Search over biaxial strain in the (001) plane for a target volume per atom of AlPO4 (I-4)

At which biaxial strain in the (001) plane does the volume per atom of AlPO4 (I-4) come to 15.20 Å³, within 0.03 Å³? Runs with r2SCAN in the unnamed code were made to find out. No runs were possible between or beyond the listed settings, which were -2.25, -1.5, -0.75 and 0 %.

The first run, at 0 %, gave 15.37 Å³.

The next setting, −0.75 %, was chosen on the side indicated by the fact that stretching a crystal usually gives it more volume, as the value so far was too high. It gave 15.19 Å³.

The value lay within the tolerance, which ended the search.

The runs, interpolated, placed an exact 15.20 Å³ near −0.708 %.